Which of 9 nitrogen-doped crystals has a substitution energy of 4.247 eV, within 0.200 eV? We calculate the substitution energy for one candidate at a time. Each run uses MACE-MPA-0 in MACE 0.3.16.

Earlier calculations give the change in volume per atom of every candidate. These values are listed below.

```
candidate   crystal structure                     defect  change in volume (%)
Ta4NbC4                  I4/m  N-doped, cell of 36 atoms                 -0.29
BaSrTi2O6                Pmm2  N-doped, cell of 30 atoms                  0.00
Ti4AlGaC2               P-6m2  N-doped, cell of 32 atoms                 -0.64
Sc2ZrAs2S2               Pmmm  N-doped, cell of 28 atoms                  0.34
C                    P6_3/mmc  N-doped, cell of 48 atoms                 -0.13
KTaO3        cubic perovskite  N-doped, cell of 40 atoms                  0.45
MgZn5O6                  P3m1  N-doped, cell of 48 atoms                  0.34
Si3C                     P3m1  N-doped, cell of 36 atoms                  0.39
Si4Ge3C                 P-43m  N-doped, cell of 32 atoms                 -4.52
```

Earlier data on nitrogen-doped crystals help here. In these, the substitution energy is mostly higher where the change in volume per atom is larger. This tells us which candidate to try.

The first candidate is N-doped MgZn5O6. Its substitution energy comes out as 5.340 eV.

This is too high. So we pick a crystal with a smaller change in volume per atom: N-doped Ta4NbC4, with -0.29 %. It gives -0.663 eV.

The result is below the target. The next candidate should have a larger change in volume per atom. We take N-doped BaSrTi2O6, whose change in volume per atom is 0.00 %. It gives 4.752 eV.

We are above the target. Next is N-doped C, with a smaller change in volume per atom of -0.13 %. Its result is 1.204 eV.

Look at the range of change in volume per atom that the search points to. It runs from -0.13 % to 0.00 %. This range follows from the results so far and from the rule that guided the search. None of the remaining candidates lies in it. Of all crystals tried in the four runs, N-doped BaSrTi2O6 came nearest, at 4.752 eV. So the search ends without finding the wanted crystal.